Calculations with PBE in GPAW are used to find the pressure for which ZrTi2Si2Ge (Cmmm) attains a mean nearest-neighbour distance of 2.6129 Å, to within 0.0020 Å. The settings considered here are restricted to 0, 5, 10 and 15 GPa.

Starting at 0 GPa, the calculation gives 2.6286 Å.

It is known that pressure usually brings the atoms closer together. With the current value too high, the calculation was therefore repeated at 5 GPa, which yielded 2.6133 Å. The target is thus reached within the tolerance, and the search was completed after two runs.